We searched for the strain along [001] under uniaxial stress that brought the transverse strain of VPtTe4 (P2/m) to -0.6 %, within 0.1 %, using PBE+D3(BJ) calculations in VASP. Only the settings -1.5, -0.75, +0.75 and +1.5 % were accessible to the calculations.

We started at -0.75 %, which gave 0.3 %.

Because a crystal that is stretched in one direction usually shrinks across it, a value that was too high pointed towards +1.5 %. The run at +1.5 % gave -0.6 %. That result was close enough to -0.6 %, so the search stopped after two runs.